Calculations with PBEsol in VASP were used to locate the share of Te replaced by Se at which the volume per atom of Te (P3_121) came to 25.415 Å³, within 0.300 Å³. Only the settings 0, 16.7, 66.7, 83.3 and 100 % were available for the calculations.

We started at 66.7 % and obtained 26.170 Å³. The first value was too high. To find the direction of change, a run at 16.7 % was added, yielding 30.589 Å³. The last step went in the wrong direction, so the next run was made on the other side, at 83.3 %. It gave 25.332 Å³. The result was accordingly accepted as matching the target of 25.415 Å³, and the search was stopped. From interpolation between the runs, the exact target of 25.415 Å³ was estimated at about 81.7 %.